### Progress on screening crystals of three elements by band gap

The aim here is to find, among 9 crystals of three elements, one with a band gap of 1.28 eV to within 0.10 eV. Each candidate gets its own LDA calculation in PySCF, one after the other. For the geometry, we relied on structures relaxed earlier with PBE.

The table gives the known mean atomic mass of each candidate.

| candidate | structure | mean atomic mass (u) |
|---|---|---|
| In2AsP | Pmn2_1 | 83.9 |
| CaReH9 | P6_3/mmc | 21.4 |
| LaAlO3 | I4/mcm | 42.8 |
| LaAlO3 | R-3c | 42.8 |
| Hf4PtSi3 | Pm | 124.2 |
| TaAsO4 | Cmmm | 53.3 |
| GaIn3N4 | Pm | 58.8 |
| CsPbCl3 | cubic perovskite | 89.3 |
| TlMo3Te3 | P6_3/m | 125.0 |

Among crystals of three elements, a higher mean atomic mass has mostly gone with a smaller band gap in earlier results, so that is our guide here.

1. The search opens with CaReH9. Its band gap is 3.09 eV.
2. Too high. Going to a higher mean atomic mass, we tried TaAsO4 (53.3 u) and got 1.24 eV.

With that, we have found the crystal we wanted, and no further candidates need checking.